Question: at which thickness of a film with (010) faces does the electron affinity of ScAlN2 (Pna2_1) reach 1.720 eV, within 0.006 eV? I answer it with r2SCAN calculations in the unnamed plane-wave code. I can only run the calculations at 3.4, 6.8, 10.3 and 13.7 Å.

First run at 13.7 Å: 1.702 eV.

Result of the first run too low, and that run used the extreme setting at its end of the range. So I can only move one way. 10.3 Å gives 1.717 eV.

Close enough to 1.720 eV. I stop the search after two runs.